### Searching films with (11-20) faces that contain phosphorus for a target ionisation energy

Which of 17 films with (11-20) faces that contain phosphorus has an ionisation energy of 4.95 eV, within 0.02 eV? We answer this by calculating one candidate at a time with PBE in VASP 6.6.1. The following table gives, for each candidate, the band gap as found in earlier calculations.

| candidate | crystal structure | film | band gap (eV) |
|---|---|---|---|
| In5AsP4(11-20) | R3m | 6.4 Å | 0.7 |
| AlIn4As4P(11-20) | R3m | 4.3 Å | 1.7 |
| AlInSbP(11-20) | R3m | 6.4 Å | 0.2 |
| Ga5SbAs2P2(11-20) | R3m | 8.1 Å | 1.0 |
| InP(11-20) | wurtzite | 6.3 Å | 1.3 |
| Al4Bi2SbP(11-20) | P3m1 | 4.3 Å | 1.6 |
| Ga2In2AsP3(11-20) | R3m | 8.2 Å | 1.3 |
| In3AsPN(11-20) | P3m1 | 4.0 Å | 1.4 |
| AlBPN(11-20) | P3m1 | 6.3 Å | 1.9 |
| Al4InAs2P3(11-20) | R3m | 8.0 Å | 1.3 |
| Ga5As3P2(11-20) | R3m | 8.0 Å | 1.2 |
| AlInP2(11-20) | R3m | 4.1 Å | 2.1 |
| Al2Ga3As4P(11-20) | R3m | 6.0 Å | 0.4 |
| Al4Sb2AsP(11-20) | R3m | 10.5 Å | 0.6 |
| Ga4As3P(11-20) | R3m | 10.1 Å | 0.9 |
| In2PN(11-20) | P3m1 | 9.7 Å | 0.3 |
| AlIn2AsP2(11-20) | P3m1 | 10.4 Å | 1.1 |

Earlier results for films with (11-20) faces that contain phosphorus show that those with a larger band gap mostly have a higher ionisation energy. This guides the choice of the next candidate. We begin with Al4Sb2AsP(11-20). Result: 4.98 eV. That is too high, so a crystal with a smaller band gap is next: Al2Ga3As4P(11-20), with a band gap of 0.4 eV. It gives 5.23 eV. Al2Ga3As4P(11-20) does not follow the rule of thumb: its result lies further from the target. This shows that the band gap is not all that matters. The search continues. Since we are above the target, we move to a smaller band gap. AlInSbP(11-20), at 0.2 eV, gives 4.95 eV. Hence this crystal is the one we set out to find, and the search ends.